# On the biaxial strain in the (0001) plane required for a target volume per atom in TaVN2 (P-6m2)

For TaVN2 (P-6m2), the biaxial strain in the (0001) plane is sought at which the volume per atom comes to 10.095 Å³, with a tolerance of 0.030 Å³. Each run uses r2SCAN as implemented in VASP. The available runs are restricted to the settings -2, -1, 0, +1 and +2 %.

A first calculation at -2 % gives 9.445 Å³.

As the current value is too low and stretching a crystal usually gives it more volume, the search moves to -1 %. The result there is 9.605 Å³.

The last two results, joined by a straight line, reach the target at roughly +2.1 %. At +2 %, the nearest available setting, the result is 10.104 Å³.

The value is within the tolerance of the target, so the search stops here, after three runs in total.